### Search over pressure for a target maximum zone-centre phonon frequency without LO shift in Ba3ZnP2S (P4/mmm)

At which pressure does Ba3ZnP2S (P4/mmm) reach a maximum zone-centre phonon frequency without LO shift of 415 cm⁻¹, to within 1 cm⁻¹? This is settled by PET-MAD-S 1.6 calculations run in UPET. Available settings for the runs: 0, 0.5, 1 and 1.5 GPa, and no others.

The search starts at 0 GPa, which gives 410 cm⁻¹. Since the opening run already used the extreme setting and fell short, the search can only move one way from here. Running 1 GPa next: 419 cm⁻¹. Drawing a straight line through the two latest results puts the target at about 0.56 GPa, so 0.5 GPa is used as the nearest available setting. Result: 415 cm⁻¹. Close enough to 415 cm⁻¹. Done after three runs.